Selection among crystals of four elements by effective electron mass

Here the aim was an effective electron mass of 0.37 mₑ, within 0.05 mₑ, among 10 crystals of four elements. Each candidate was calculated in turn at the revPBE level in SIESTA. Prior to these calculations, all structures were relaxed with PBEsol. As a starting point, the following table gives the band gap of each candidate from earlier calculations.

\begin{tabular}{lrr}
\hline
candidate & structure & band gap (eV) \\
\hline
In2SiGeO7 & Cm & 2.559 \\
LaY2H6F3 & R-3m & 1.833 \\
BaHfAl2O6 & I-42m & 3.526 \\
LaYAl2O6 & P4/mmm & 3.220 \\
Zr2HfSi3O12 & P2 & 4.782 \\
LaLu2AlO6 & I4/m & 2.109 \\
Si6GeCO16 & P-4 & 5.776 \\
Sr3HfSnO7 & I4mm & 3.074 \\
Na2TaNbO6 & R3 & 2.582 \\
HfTiSn2O6 & Amm2 & 1.978 \\
\hline
\end{tabular}

In earlier results for crystals of four elements, those with a larger band gap were mostly found to have a larger effective electron mass, and the candidates were selected accordingly. We began with Zr2HfSi3O12, whose effective electron mass comes out as 1.58 mₑ. Being too high, the value calls for a smaller band gap. For Sr3HfSnO7, with 3.074 eV, the result is 0.47 mₑ. Next, Na2TaNbO6 was chosen for its smaller band gap of 2.582 eV, since the previous value was too high. It yields 0.62 mₑ. Against the expected trend, Na2TaNbO6 moved the result further from the target. Since the band gap does not account for everything, we continued. With the value above the target, we turned to LaLu2AlO6, whose band gap is smaller at 2.109 eV, giving 0.35 mₑ. Accordingly, this is the crystal being sought, found after four runs.